### ZrS2 (P2_1/c): setting the lattice parameter a with the share of S replaced by Se

Using r2SCAN+D3(BJ) in the unnamed plane-wave code, we look for the share of S replaced by Se that brings the lattice parameter a of ZrS2 (P2_1/c) to 6.095 Å, with a tolerance of 0.010 Å. The available settings are limited to 0, 37.5, 62.5, 75 and 100 %.

Starting at 62.5 %, the result is 6.252 Å.

Too high so far. To see which way the value moves, we make a second run at 100 %, which gives 6.374 Å.

From a straight line through the previous two runs, the estimate is about 14 %. The next run is at 0 %, as near to it as we can get, giving 6.100 Å.

The result falls within the tolerance, so the search is finished after three runs.